Band gap screening of sheets that contain germanium against a target value

Using CP2K 2026.2 with rev-vdW-DF2, the band gap is calculated for candidates from 10 sheets that contain germanium, one at a time, until one reaches 1.40 eV within 0.05 eV. The mean nearest-neighbour distance of each candidate is known from earlier calculations and is listed below.

```
candidate,form,mean nearest-neighbour distance (Å)
GeBiSbSe4,single layer,2.79
GeSb2Te4,2 layers,3.02
GeBiSbS4,single layer,2.74
InGeSbSe4,single layer,2.74
GeSb2Te2Se2,2 layers,2.91
SiGeCS,single layer,1.98
Sc2GeTe3Se,single layer,2.81
YGeSbSe4,single layer,2.72
GeTe,single layer,2.76
GeS,3 layers,2.47
```

Among sheets that contain germanium, a larger mean nearest-neighbour distance has mostly gone with a smaller band gap in earlier results. This trend is used to choose which candidate to try.

Starting with GeBiSbS4 gives a band gap of 0.88 eV.

The result lies below the target. The next choice, GeS, has a smaller mean nearest-neighbour distance of 2.47 Å and gives 1.41 eV.

This is the crystal that was sought, and the search ends here.